At what biaxial strain in the (001) plane does AlGa3O6 (Cm) reach a density of 5.75 g/cm³, to within 0.02 g/cm³? To find out, we run LDA calculations in SIESTA 5.4.2 at several settings. Calculations are possible at -3, -1.5, 0, +1.5 and +3 %, and at no other settings.

Our first setting is 0 %, which gives 5.53 g/cm³. The current result is too low. It is known that stretching a crystal usually lowers its density, so the search continues with -3 %. This gives 5.74 g/cm³. The result falls within the tolerance, which completes the search.